For Ti3Co3SiGe2 (P-6), the biaxial strain in the (10-10) plane is sought at which the mean nearest-neighbour distance comes to 2.408 Å, with a tolerance of 0.001 Å. The runs are PBEsol calculations performed in GPAW 26.7.0. Within the present scheme, calculations are possible exclusively at -1.5, -0.75, 0, +0.75 and +1.5 %.

The search begins at 0 %, where the value is 2.400 Å.

The current value is too low. It is known that stretching a crystal usually moves its atoms apart. The search therefore moves to +1.5 %, which yields 2.408 Å. The result is within the tolerance, so the search is complete after two runs.